Among 11 crystals that contain carbon, a crystal with an effective electron mass of 0.403 mₑ, within 0.010 mₑ, was sought by calculating the effective electron mass of one candidate after another with r2SCAN in VASP. The underlying structures are those obtained from an earlier relaxation with PBE.

For each candidate, the band gap had already been calculated. These values are as follows.

| candidate | structure | band gap (eV) |
|---|---|---|
| Zr2Si3C5 | R3m | 0.529 |
| Na2CO3 | P6_3/mmc | 3.799 |
| SiCO4 | P-6m2 | 6.137 |
| Si5SnC6 | P3m1 | 0.632 |
| Li3LaSeC | P3m1 | 1.981 |
| Al2CS | P3m1 | 2.044 |
| Si3GePb4C8 | I-4m2 | 1.023 |
| Si3SnC4 | R3m | 0.834 |
| Ge2CO6 | C2 | 3.962 |
| SiCO4 | P2_1 | 7.046 |
| Si6SnC7 | R3m | 1.016 |

In earlier results for crystals that contain carbon, the band gap and the effective electron mass mostly rise together, and this relation guided which candidate came next.

The first candidate is SiCO4 (P2_1), whose effective electron mass comes out as 0.552 mₑ. The result lies above the target, and the search moves to a smaller band gap. For Ge2CO6 (3.962 eV) the calculation yields 0.523 mₑ. Too high a value calls for a smaller band gap, so Al2CS, with 2.044 eV, follows and gives 0.402 mₑ. Its result meets the target of 0.403 mₑ within the tolerance, which identifies it as the crystal sought.